# Which value of the pressure brings MgH2 (rutile) to the wanted lattice parameter a

The question was what pressure brings the lattice parameter a of MgH2 (rutile) to 4.4980 Å, give or take 0.0100 Å. I searched for the answer with LAK in VASP. The settings available to me are 0, 2.5, 5 and 7.5 GPa, and nothing in between.

Starting at 2.5 GPa, I got a value of 4.4192 Å. The last result was too low, and since pressure usually shortens the lattice parameters, 0 GPa was the sensible next setting. That run gave 4.4962 Å. This is close enough to 4.4980 Å, and the search ended with that run.